### Determination of the pressure at which W3MoS8 (P-6m2) attains a specified volume per atom

Calculations with SevenNet-0+D3(BJ) in SevenNet are used to establish the pressure that gives W3MoS8 (P-6m2) a volume per atom of 16.7 Å³, to within 0.1 Å³. Runs are limited to the following settings: 0, 1.5, 3 and 6 GPa.

A first calculation is made at 0 GPa, with the result 17.3 Å³.

A value that is too high has been obtained up to this point. Given that pressure lowers the volume per atom, the next run is made at 3 GPa. The result is 16.6 Å³. The result agrees with the target, 16.7 Å³, to within the tolerance. The search is therefore stopped.